### Searching over the strain along [11-20] under uniaxial stress for a target volume per atom in AlBAsN (P-6m2)

The task is to find the strain along [11-20] under uniaxial stress at which AlBAsN (P-6m2) has a volume per atom of 14.981 Å³, within 0.020 Å³. The calculations are carried out with PBE+D3(BJ) in VASP 6.6.1. Calculations can only be run at the following settings: -2, -1, 0, +1 and +2 %.

The first calculation is made at 0 % and gives 14.910 Å³.

The current value is too low, and stretching a crystal usually gives it more volume. This points towards +1 %, where the result is 14.995 Å³.

This result is close enough to the target, so no further runs are needed.

Interpolated between the runs, the value of exactly 14.981 Å³ lies at about +0.84 %.